Calculations with r2SCAN in the unnamed plane-wave code are performed on one candidate at a time to find which of 10 crystals that contain oxygen has a band gap of 3.4 eV, within 0.2 eV.

For each candidate, the formation energy obtained in earlier calculations is given in the table below.

| candidate | structure | formation energy (eV/atom) |
|---|---|---|
| TaAlO4 | Pbcn | −3.2086 |
| BaSrNb2O6 | P4/mmm | −3.1043 |
| Y2AlGaO6 | R3 | −3.2807 |
| Zr2HfTiO8 | Cmm2 | −3.5919 |
| Ca2TiSiO6 | Fm-3m | −3.2818 |
| KNaBi8I2O12 | Immm | −1.1686 |
| ThTi2O6 | C2/m | −3.6211 |
| Y2Si2O7 | C2/m | −3.5129 |
| VO2 | rutile | −2.6248 |
| YInCO | P6_3mc | −1.3499 |

Earlier results for crystals that contain oxygen show that those with a higher formation energy mostly have a smaller band gap. This trend was used to guide the choice of candidates.

Calculation of BaSrNb2O6 as the first candidate yields 0.0 eV. The result lies below the target. Accordingly, ThTi2O6, whose formation energy of −3.6211 eV/atom is lower, is calculated next and gives 3.4 eV. This crystal meets the target within the tolerance and is thus the one being looked for.